# Pressure as a handle on the density of states near the Fermi level of HfFe2 (P6_3/mmc)

The goal is to find the pressure at which the density of states near the Fermi level for HfFe2 (P6_3/mmc) comes to 0.905 states/eV per atom, within 0.006 states/eV per atom. I ran PBE calculations in VASP at several settings. Keep in mind that runs are only possible at 0, 5, 10 and 15 GPa, so the answer has to be one of those settings.

I started at 0 GPa and got 0.869 states/eV per atom. That first value was too low, and because it came from the setting at the edge of the range, there's just one direction left to try. 10 GPa came next and gave 0.952 states/eV per atom. Going by a straight line through the previous two points, the target should be near 4.3 GPa. At 5 GPa, the nearest setting on offer, the result is 0.909 states/eV per atom. That's within the tolerance, so the search is done.